This search goes through 11 sheets that contain germanium to find one whose minimum direct gap is 3.836 eV, within 0.050 eV. Candidates are run one at a time with LDA in CP2K 2026.2. The following table gives the mean nearest-neighbour distance for each candidate, as obtained in earlier calculations.

\begin{tabular}{lrr}
\hline
candidate & form & mean nearest-neighbour distance (Å) \\
\hline
Ge2Sb2Se5 & single layer & 2.757 \\
Ge4SeS3 & single layer & 2.412 \\
InGeBiTe4 & single layer & 2.936 \\
GeBiSbTe4 & 2 layers & 2.981 \\
GeBi2Te2Se2 & single layer & 2.877 \\
GeSn3Se8 & 2 layers & 2.620 \\
GaGeTe & 2 layers & 2.483 \\
GeAsSe & 3 layers & 2.377 \\
Ge3Sb2O9 & 2 layers & 1.760 \\
ScGeSbTe4 & single layer & 2.892 \\
GeSn2S6 & single layer & 2.436 \\
\hline
\end{tabular}

To choose the next candidate, the workflow relies on earlier results for sheets that contain germanium: in these, a larger mean nearest-neighbour distance mostly comes with a smaller minimum direct gap.

Our first calculation, for GeBiSbTe4, gives a minimum direct gap of 0.456 eV.

The result is below the target. We move to a crystal with a smaller mean nearest-neighbour distance, GeAsSe at 2.377 Å, and obtain 1.645 eV.

Since the value is too low, we pick Ge3Sb2O9, whose mean nearest-neighbour distance is smaller at 1.760 Å. The calculation gives 3.814 eV.

Its result is within the tolerance, so the search stops here with this crystal as the answer.